Which of 9 crystals of space group P4/mmm that contain selenium has a bulk modulus of 48.87 GPa, within 0.40 GPa? We calculated the bulk modulus with r2SCAN in the unnamed code, one candidate at a time. As a starting point, the table below lists the mean nearest-neighbour distance of each candidate as obtained in earlier calculations.

```
candidate  mean nearest-neighbour distance (Å)
Lu2SeS                                  2.7442
Ge2SeS                                  2.7576
Sn2SeS                                  2.9609
CaCuSe2                                 2.5930
AlInSe2                                 2.8269
Sn3PbSeS3                               2.9522
CaSn3SeS3                               2.9214
Sn2TeSe                                 3.0983
Sn3PbSe3S                               3.0006
```

The choice of candidates was guided by earlier results for crystals of space group P4/mmm that contain selenium, in which a larger mean nearest-neighbour distance mostly goes with a lower bulk modulus.

The search started with CaCuSe2, whose bulk modulus comes out as 56.45 GPa. The value lies above the target. The next candidate, Lu2SeS, has a larger mean nearest-neighbour distance of 2.7442 Å and gives 101.12 GPa. Contrary to the rule of thumb, the result for Lu2SeS moved away from the target, indicating that the mean nearest-neighbour distance is not the only factor. As the result exceeds the target, we turned to a crystal with a larger mean nearest-neighbour distance, namely Sn3PbSe3S (3.0006 Å), which yields 55.10 GPa. Since the result is too high, Sn2TeSe, whose mean nearest-neighbour distance is larger at 3.0983 Å, was calculated next, giving 48.92 GPa. The result lies within the tolerance, and this crystal is therefore the one sought.